How to search crystals that contain tin for a target mean nearest-neighbour distance

The task is to pick, from 12 crystals that contain tin, a crystal whose mean nearest-neighbour distance is 2.57 Å, give or take 0.03 Å. Each candidate is calculated in turn with rev-vdW-DF2, using VASP. We already know the mean atomic mass of every candidate. It is shown in the table below.

```
candidate           mean atomic mass (u)
Sn8Te2Se3S3 (Pm)                    96.1
CdSnI4 (C2/m)                      123.1
CdSn3S4 (P4mm)                      74.6
MoSnSe2S2 (Cm)                      72.8
Si4SnPbC4 (P3m1)                    48.6
WSn3SeS7 (P3m1)                     70.3
Nb3Ni3Si2GeSn (Pm)                  70.2
Ba2SnO4 (I4/mmm)                    65.3
NiSnCl2O2 (Pmm2)                    46.7
Sn2Se3S (P2/m)                      84.4
La2SnPbO2 (P4mm)                   106.0
SnPbC2 (P3m1)                       87.5
```

Earlier results for crystals that contain tin show that those with a higher mean atomic mass mostly have a larger mean nearest-neighbour distance as well. We can use this to guide our choice among the candidates.

We begin the search with Ba2SnO4. The result is 2.24 Å. Since the value is too low, a crystal with a higher mean atomic mass is chosen next. This is Sn2Se3S, with 84.4 u, and it gives 2.68 Å. The last two results define a straight line, and that line meets the target at a mean atomic mass of about 79.6 u. Of the remaining candidates, CdSn3S4, with 74.6 u, is the best match. It gives 2.66 Å. To bring the value down, a crystal with a lower mean atomic mass is needed. WSn3SeS7, with a mean atomic mass of 70.3 u, gives 2.56 Å. This falls within the tolerance, so the search is complete after four runs, and this crystal is our answer.